At which pressure does the maximum atomic spin moment of MnPd (C2/m) reach 3.54 μB, within 0.01 μB? Calculations with PBEsol in VASP answer this. We can run the calculation at 0, 3, 6 and 12 GPa only.

At 12 GPa, the first run gives 3.33 μB. Run one used an end setting and came out too low. That leaves settings on one side only. Next is 6 GPa, which gives 3.44 μB. From the last two runs, a straight line puts the target at about 0.5 GPa. The nearest setting is 0 GPa. There we get 3.54 μB. This meets the target 3.54 μB. No further runs are needed.